**A search of crystals of space group P3m1 by formation energy**

The goal is to find which of 13 crystals of space group P3m1 has a formation energy of -1.804 eV/atom, within 0.060 eV/atom. The formation energy is calculated with PBE+D3(BJ) in VASP, one candidate at a time.

For each candidate, the volume per atom is already known from earlier work. The table shows these values.

```
candidate	volume per atom (Å³)
TiAlO3	10.7
Nb2SeO3	14.2
WSnSeS3	20.1
Mo2TeSe3	20.8
W2TeS3	18.9
GaIn5Te2Se4	30.3
AgSbI4	33.4
Ta2W2Te3Se5	22.0
Ta2W2TeSe7	21.1
WTeS	20.5
GaCuSb2S5	19.8
SnBiF	21.7
V2WMoS8	16.9
```

Earlier results for crystals of space group P3m1 show a trend. Those with a larger volume per atom mostly have a higher formation energy. We use this to guide the choice.

The first candidate is Mo2TeSe3. Its formation energy comes out as -0.558 eV/atom. This is too high. The next choice is TiAlO3, which has a smaller volume per atom of 10.7 Å³. Its result is -2.830 eV/atom. I drew a straight line through the last two results. It meets the target at a volume per atom of roughly 15.3 Å³. Nb2SeO3 is nearest to this, with 14.2 Å³, and gives -1.821 eV/atom. The target of -1.804 eV/atom is met within the tolerance. The search over crystals took three runs.